Finding a crystal with a target density among crystals of space group Cmcm

We look for a crystal among 16 crystals of space group Cmcm with a density of 3.67 g/cm³, to within 0.30 g/cm³. Each candidate is calculated separately, using PBE in the unnamed plane-wave code.

The table below lists the mean atomic mass of each candidate, which is already known.

```
candidate    mean atomic mass (u)
Zn3Se2S                      64.4
CsYZnTe3                    111.7
NiB                          34.8
Ti3Co2Si3                    43.2
RbKNiO2                      43.1
Ti2Co2MoSi3                  49.2
LiTaO3                       47.2
VPO4                         24.3
LiH2ClO                      12.1
C                            12.0
HfSi2                        78.2
TaPO4                        46.0
AlWB                         73.9
Au2PbP2                     132.6
ZnGe2O5                      36.3
NbPO4                        31.3
```

In earlier results for crystals of space group Cmcm, the density has mostly been higher where the mean atomic mass is higher, so the mean atomic mass serves as a guide for picking candidates.

1. The first candidate is HfSi2, and its density comes out as 7.93 g/cm³.
2. The result is above the target. We move to a crystal with a lower mean atomic mass, VPO4 at 24.3 u, and obtain 3.63 g/cm³.

That settles it after two runs: this crystal is the one we were looking for.